Of 11 crystals of three elements, which reaches a maximum zone-centre phonon frequency without LO shift of 542.40 cm⁻¹, within 20.00 cm⁻¹? Calculations with PET-MAD-S 1.6 in UPET answer this, one candidate at a time. The mean atomic mass of each candidate is already known:

```
candidate  structure  mean atomic mass (u)
GaBiN2         P-4m2                 76.68
HfNb2N3         C2/m                 67.72
Si5Ge6C         P3m1                 49.02
Ga2SbP           R3m                 73.05
HfTi5N6        P-6m2                 41.82
Al2BN3          Immm                 17.80
TaNb2Ru9      P4/mmm                106.37
In7P3N4          R3m                 68.05
Al6AsN5         P3m1                 25.57
NbW2Mo3         C2/m                124.74
Y5Al2N7         R-3m                 42.61
```

Earlier results for crystals of three elements show that a higher mean atomic mass mostly goes with a lower maximum zone-centre phonon frequency without LO shift. This guides the choice of candidates. The first candidate is Y5Al2N7, with a maximum zone-centre phonon frequency without LO shift of 652.36 cm⁻¹. The value lies above the target, so HfNb2N3 is chosen for its higher mean atomic mass, 67.72 u. It yields 551.34 cm⁻¹. That is close enough to the target, and this crystal is the one looked for.